## Identifying a crystal with a prescribed formation energy among crystals that contain tungsten

To find a crystal among 14 crystals that contain tungsten whose formation energy equals -1.037 eV/atom within 0.070 eV/atom, we calculated the formation energy candidate by candidate using r2SCAN+rVV10 in VASP. The following table gives, for each candidate, the mean nearest-neighbour distance known from earlier calculations.

```
candidate	structure	mean nearest-neighbour distance (Å)
WMo3TeSe3S4	Pm	2.460
WO3	P4/nmm	1.820
ReW2MoTe8	Pmm2	2.706
WGe2	I4/mmm	2.667
WSnO5	I4mm	1.858
W4Te3Se3S2	P3m1	2.562
PtWSe4	P2/m	2.530
NbW2MoSe8	P-6m2	2.550
TiAl2W	P4/mmm	2.749
WSeS	P-3m1	2.449
W2Mo2Te5Se3	P3m1	2.635
RuWSi	half-Heusler	2.507
NbW3S8	Pmm2	2.415
TiNbW2Se8	Pmm2	2.542
```

The choice of candidates was guided by earlier results for crystals that contain tungsten, in which a larger mean nearest-neighbour distance mostly goes together with a higher formation energy.

1. We began with PtWSe4, for which the calculation yields -0.257 eV/atom.
2. As the value lies above the target, the search continued with NbW3S8, which has a smaller mean nearest-neighbour distance of 2.415 Å and gives -1.045 eV/atom.

With agreement within the tolerance, this crystal is the one sought, found after two runs.